### Finding the biaxial strain in the (010) plane that gives Bi3SbTe4Se2 (Pm) a chosen density

Calculations with rev-vdW-DF2 in VASP are used to find the biaxial strain in the (010) plane at which Bi3SbTe4Se2 (Pm) has a density of 7.27 g/cm³. A deviation of up to 0.02 g/cm³ is accepted. Only -2, -1, 0, +1 and +2 % are possible as settings for the runs.

Starting at +1 %, the calculation gives 7.16 g/cm³. The current result is too low, and stretching a crystal usually lowers its density. The search therefore continues with -1 %, which gives 7.37 g/cm³. A straight line through the last two runs reaches the target at about 0.0 %. The nearest available setting is 0 %, which gives 7.27 g/cm³. This result is close enough to the target, so no further run is needed.